We have 10 crystals of two elements and want one with a bulk modulus of 44.6 GPa, give or take 8.0 GPa. Each candidate gets its own MACE-MPA-0 calculation in MACE. Earlier calculations already give the volume per atom of each candidate, listed below.

```json
[
  {"candidate": "MgS", "structure": "zinc blende", "volume per atom (Å³)": 23.232},
  {"candidate": "CdS", "structure": "rock salt", "volume per atom (Å³)": 20.866},
  {"candidate": "Ni5Si3", "structure": "Cmmm", "volume per atom (Å³)": 10.987},
  {"candidate": "NbMo", "structure": "Cmme", "volume per atom (Å³)": 16.883},
  {"candidate": "TiP", "structure": "rock salt", "volume per atom (Å³)": 14.968},
  {"candidate": "HgSe", "structure": "zinc blende", "volume per atom (Å³)": 31.107},
  {"candidate": "TcW3", "structure": "Pm-3n", "volume per atom (Å³)": 15.396},
  {"candidate": "NbO2", "structure": "Pa-3", "volume per atom (Å³)": 11.237},
  {"candidate": "SbO", "structure": "Pm-3m", "volume per atom (Å³)": 17.035},
  {"candidate": "Hf3Pt", "structure": "Pm-3n", "volume per atom (Å³)": 19.682}
]
```

The search draws on a trend in earlier results for crystals of two elements. Those with a larger volume per atom mostly show a lower bulk modulus.

The search starts with Hf3Pt. Its bulk modulus is 133.5 GPa. That is too high, so we pick a crystal with a larger volume per atom: MgS, with 23.232 Å³. It gives 56.5 GPa. To bring the value down, we try HgSe, with a volume per atom of 31.107 Å³, which is larger. It returns 40.0 GPa. The result meets the target of 44.6 GPa, so this crystal is the answer.